### Finding the wanted mean nearest-neighbour distance among crystals of space group P3m1

I search 11 crystals of space group P3m1 for a mean nearest-neighbour distance of 2.3712 Å, within 0.0300 Å. Each candidate gets its own PET-OMat-S calculation in UPET.

The table below lists the mean atomic mass of each candidate, which is already known.

\begin{tabular}{lr}
\hline
candidate & mean atomic mass (u) \\
\hline
Zn3CdS4 & 55 \\
Al4SbAs3 & 57 \\
In3CoCu & 93 \\
AlGa7P8 & 48 \\
Si3GeC4 & 26 \\
AgGaS2 & 60 \\
Zn6Te2Se3S & 76 \\
CdCu3S4 & 54 \\
AuPd2Sn2 & 129 \\
ScGa2N3 & 38 \\
TiTaW & 138 \\
\hline
\end{tabular}

Earlier results for crystals of space group P3m1 show that those with a higher mean atomic mass mostly have a larger mean nearest-neighbour distance, and I use that to guide the choice.

The first candidate is CdCu3S4, with a mean nearest-neighbour distance of 2.2979 Å. The value is too low. Next is AgGaS2, with a higher mean atomic mass of 60 u, and it gives 2.4689 Å. The value is too high. Next is Zn3CdS4, with a lower mean atomic mass of 55 u, and it gives 2.3777 Å. It falls within the tolerance, so this crystal is the one, found after three runs.